We want the biaxial strain in the (0001) plane at which the maximum zone-centre phonon frequency without LO shift of YTe (WC type) reaches 135.7 cm⁻¹, within 0.7 cm⁻¹. MACE-MPA-0 calculations in MACE answer this. Only a fixed set of settings is available: 0, +0.75, +1.5 and +2.25 %.

The first run, at 0 %, gives 145.4 cm⁻¹. The first run used a setting at one end of the range and gave a value that is too high. Only settings on one side remain. The next run therefore uses +1.5 %, which gives 135.8 cm⁻¹. This meets the target of 135.7 cm⁻¹. The search ends.